### Finding a target formation energy among crystals that contain indium

Among 14 crystals that contain indium, which one has a formation energy of -0.29 eV/atom to within 0.05 eV/atom? We calculate the formation energy with PBEsol in the unnamed code, taking one candidate at a time. The known values of the mean atomic mass for all candidates are collected in the table below.

```
candidate             mean atomic mass (u)
Cs2InAgF6 (Fm-3m)                     60.2
Ga2InBi3N6 (P3m1)                     80.4
In2BiBr (Imm2)                       129.6
In2Ir (antifluorite)                 140.6
LiLaIn6 (P4/mmm)                     104.3
Sc2InN3 (P4/mmm)                      41.1
LiInTe2 (R-3m)                        94.2
Sc3GaIn2N6 (P3m1)                     43.2
Ga3In5Sb8 (I-4m2)                    109.8
ScGa2InN4 (P3m1)                      44.4
LiIn2AgSe4 (I-4)                      82.5
AlGaInP3 (C222_1)                     50.7
Sc2Al2InN5 (R3m)                      32.9
Na5In3O4 (C2/m)                       43.6
```

Earlier results for crystals that contain indium show that those with a higher mean atomic mass mostly have a higher formation energy. We use this to guide the choice among the candidates.

1. We begin with Cs2InAgF6, whose formation energy comes out at -2.36 eV/atom.
2. Since the value is too low, we choose In2BiBr, which has a higher mean atomic mass of 129.6 u. The calculation yields -0.28 eV/atom.

Since the result falls within the tolerance, the search ends with this crystal.